## Adjusting thickness of a film with (110) faces to reach a chosen electron affinity in AlSb (zinc blende)

Calculations with PW91 in PySCF 2.15.1 were used to find the thickness of a film with (110) faces that brought the electron affinity of AlSb (zinc blende) to 4.21 eV, within 0.02 eV. The crystal structures had been relaxed with PBE before these calculations. Runs were possible only at 6.6, 11, 15.4 and 19.8 Å.

The series began at 19.8 Å, with a result of 4.12 eV.

The result of the first run, made at an end of the range of settings, was too low. That left only the settings on one side. 15.4 Å was tried next and gave 4.21 eV.

This result was close enough to the target of 4.21 eV, within the tolerance, and the search was finished.